Calculations with PBE in the unnamed code are used to determine the isotropic strain at which the pressure of MgSe (rock salt) equals -7 GPa, within 1 GPa. It is assumed that runs are possible at -4.33, -1.32, +2.22 and +5.85 % and at no other settings.

A first run is made at +2.22 %, and a value of -3 GPa is obtained. It is known that compressing the lattice raises the pressure. With the current value too high, the setting is therefore moved to +5.85 %, and -7 GPa is obtained. The target of -7 GPa is thus met at +5.85 %, where -7 GPa is obtained. In all, two runs were needed.